The question is simple: for which share of In replaced by Ga does the volume per atom of InP (rock salt) come to 16.8 Å³, within a margin of 0.2 Å³? Calculations with r2SCAN in VASP supply the answer. Only certain settings are open to the calculations here, namely 0, 25, 50, 75 and 100 %.

At 0 %, the starting point, the result is 20.8 Å³. The search began at an extreme setting, and the result came out too high. That leaves settings on one side only. Trying 50 % next gives 18.9 Å³. The last step went the right way but not far enough, so the next run is at 75 %, further on. It gives 17.9 Å³. We are heading the right way but have not gone far enough, so 100 % comes next. It gives 16.7 Å³. That lies within the tolerance, and no further runs are needed.